Finding a crystal with a chosen degree of spin polarisation near the Fermi level among crystals of two elements

There are 12 crystals of two elements to choose from. The target is a degree of spin polarisation near the Fermi level of 43 %, with a tolerance of 3 %. The candidates are calculated one after another with revTPSS in VASP. The next table shows one value per candidate. It is the mean nearest-neighbour distance, taken from earlier calculations.

| candidate | structure | mean nearest-neighbour distance (Å) |
|---|---|---|
| TbO | rock salt | 2.4083 |
| Fe3Si | Cu3Au type | 2.4986 |
| MnAu3 | Cu3Au type | 2.8637 |
| CoMo | CsCl type | 2.5787 |
| Fe3As | Cu3Au type | 2.5801 |
| VPb2 | P6_222 | 2.9667 |
| FeCo | CsCl type | 2.4314 |
| CoPd | WC type | 2.6053 |
| MnCu3 | Cu3Au type | 2.5682 |
| TiMo | P4/mmm | 2.6372 |
| FeB | I4_1/amd | 1.9535 |
| MnAl | CsCl type | 2.5270 |

Earlier results for crystals of two elements show a trend. Those with a larger mean nearest-neighbour distance mostly have a lower degree of spin polarisation near the Fermi level. We use this to guide the choice.

The search begins with TiMo. Its degree of spin polarisation near the Fermi level is 6 %. The last result is below the target. So I looked for a smaller mean nearest-neighbour distance. TbO has a mean nearest-neighbour distance of 2.4083 Å and gives 82 %. The last two results define a straight line. On this line, the target lies at a mean nearest-neighbour distance of about 2.5258 Å. The next candidate is MnAl, with 2.5270 Å. It gives 82 %. This result is too high. So the next candidate should have a larger mean nearest-neighbour distance. I chose CoPd, with a mean nearest-neighbour distance of 2.6053 Å. It gives 72 %. After four runs, no matching crystal was found. The search rule and the earlier results set the expected mean nearest-neighbour distance between 2.6053 Å and 2.6372 Å. However, no untried candidate has a mean nearest-neighbour distance in this interval. The nearest result belongs to CoPd, with a value of 72 %.